For Si (diamond), which biaxial strain in the (110) plane gives a minimum optical phonon frequency of 509.8 cm⁻¹? A result within 1.0 cm⁻¹ counts. We find out with PBE in VASP 6.6.1. Pick from -1.5, -0.75, +0.75 and +1.5 %. Those are the only settings we can run.

The first run, at +1.5 %, gives 486.0 cm⁻¹. Since the first setting was at the end of the list and gave a value that is too low, the remaining settings all lie on one side. We take +0.75 %. The result is 494.4 cm⁻¹. From the last two runs, a linear estimate puts the target at about −0.63 %. We take −0.75 %, the closest available. It gives 506.1 cm⁻¹. The linear estimate from the last two runs is about −1.22 %. The nearest setting is −1.5 %. There we get 509.8 cm⁻¹. Good, that is within the tolerance. No more runs are needed.